The task is to find, among 14 crystals that contain rhodium, one whose linear thermal expansion coefficient at 300 K is 5.0 ×10⁻⁶/K to within 0.4 ×10⁻⁶/K. Each candidate is calculated in turn with PET-OMAD-S in UPET.

Earlier calculations give the Debye temperature of each candidate, listed in the table below.

```json
[
  {"candidate": "PtRh3 (Cu3Au type)", "elastic Debye temperature (K)": 449.5},
  {"candidate": "Li2GaRh (F-43m)", "elastic Debye temperature (K)": 353.3},
  {"candidate": "Cu3Rh (Cu3Au type)", "elastic Debye temperature (K)": 345.5},
  {"candidate": "HfRh3 (Cu3Au type)", "elastic Debye temperature (K)": 381.2},
  {"candidate": "RhBi (NiAs type)", "elastic Debye temperature (K)": 225.7},
  {"candidate": "Rh2O3 (R-3c)", "elastic Debye temperature (K)": 539.8},
  {"candidate": "Pt3Rh (Cu3Au type)", "elastic Debye temperature (K)": 285.9},
  {"candidate": "CuRh (P4/mmm)", "elastic Debye temperature (K)": 367.7},
  {"candidate": "TaCo2Rh (P4/mmm)", "elastic Debye temperature (K)": 463.8},
  {"candidate": "Mg2AuRh (P4/mmm)", "elastic Debye temperature (K)": 260.6},
  {"candidate": "TaRh3 (Cu3Au type)", "elastic Debye temperature (K)": 444.5},
  {"candidate": "SrRh2 (cubic Laves)", "elastic Debye temperature (K)": 282.4},
  {"candidate": "Be2AlRh3 (P-3m1)", "elastic Debye temperature (K)": 500.1},
  {"candidate": "PdRh3 (Cu3Au type)", "elastic Debye temperature (K)": 448.9}
]
```

We can be guided by a trend seen before in crystals that contain rhodium: those with a higher Debye temperature mostly have a smaller linear thermal expansion coefficient at 300 K. For the first candidate, TaRh3, we obtain a linear thermal expansion coefficient at 300 K of 7.2 ×10⁻⁶/K. The result is above the target. The next candidate should have a higher Debye temperature, so we take Be2AlRh3 (500.1 K) and obtain 9.6 ×10⁻⁶/K. Contrary to the rule of thumb, Be2AlRh3 takes us further from the target. Other factors besides the Debye temperature must play a role, and we carry on. We are above the target, so we move to Rh2O3, with a higher Debye temperature of 539.8 K. Its result is 5.0 ×10⁻⁶/K. That matches the target of 5.0 ×10⁻⁶/K, and the search is complete.